We want to find the pressure at which the density of WMo2N3 (Cmc2_1) comes to 11.590 g/cm³, to within 0.010 g/cm³, and use r2SCAN calculations in VASP 6.6.1 for this purpose. We cannot choose the setting freely, because runs are possible only at 0, 2.5, 5, 7.5 and 10 GPa.

Our first run is at 0 GPa. It gives 11.512 g/cm³.

As pressure raises the density, and the present value is too low, the search moves towards 5 GPa. With this setting we obtain 11.663 g/cm³.

From a straight line through the two latest points, the target should lie near 2.6 GPa. The closest setting available, 2.5 GPa, yields 11.589 g/cm³.

This is within the tolerance of the target, so the search ends here.